Finding the strain along [11-20] under uniaxial stress that gives WP (WC type) a chosen Fermi velocity

Calculations with PBE in FLEUR are used to find out at which strain along [11-20] under uniaxial stress the Fermi velocity of WP (WC type) equals 6.75 ×10⁵ m/s, within 0.02 ×10⁵ m/s. Only the following settings are available for runs: -2, -1, 0, +1 and +2 %.

A first calculation at 0 % yields 6.57 ×10⁵ m/s. The first value lies below the target. To learn which way to move, we add a run at +1 %, giving 6.45 ×10⁵ m/s. That step led away from the target, so we go to the other side, to -1 %, and find 6.67 ×10⁵ m/s. If the value changes linearly, the target lies at about -1.7 %. So we take -2 %, the nearest setting, and find 6.76 ×10⁵ m/s. We have reached the target of 6.75 ×10⁵ m/s within the tolerance, which ends the search.